Which of 8 crystals that contain indium has a band gap of 2.8 eV, within 0.1 eV? The band gap is computed one candidate at a time with r2SCAN in the unnamed code. All structures had been relaxed with PBEsol before these runs.

Candidates and their known mean atomic mass:

| candidate | mean atomic mass (u) |
|---|---|
| ZnIn2O4 (spinel) | 51 |
| ScAlGa4In2O12 (P1) | 39 |
| ScGa2InO6 (Cm) | 40 |
| InAgAu (half-Heusler) | 140 |
| Al3Ga2InAs5P (Cm) | 62 |
| YSc4InN6 (Pm) | 39 |
| In2TlP3 (P3m1) | 88 |
| Al3In3S7 (Pm) | 50 |

Going by past results for crystals that contain indium, those with a higher mean atomic mass mostly show a smaller band gap, and the candidate is chosen accordingly.

First up: In2TlP3, giving 0.3 eV.

Too low. A lower mean atomic mass should help, so the next candidate is ScAlGa4In2O12, with a mean atomic mass of 39 u. It gives 2.9 eV.

It matches 2.8 eV, which ends the search after two runs.